We search for the share of W replaced by Mo that gives ReW3 (Pm-3n) a volume per atom of 16.23 Å³ within 0.01 Å³. The volume per atom is calculated with RPBE in SIESTA. Only the settings 0, 33.3, 83.3 and 100 % are available for calculation.

The first run, at 33.3 %, gives 16.15 Å³. The result is below the target. A second run at 83.3 % is needed to find the direction. It gives 16.03 Å³. The value moved further from the target. The next run is therefore at 0 %, on the other side. It yields 16.23 Å³. The deviation from 16.23 Å³ is within the tolerance. In total, the search took three runs.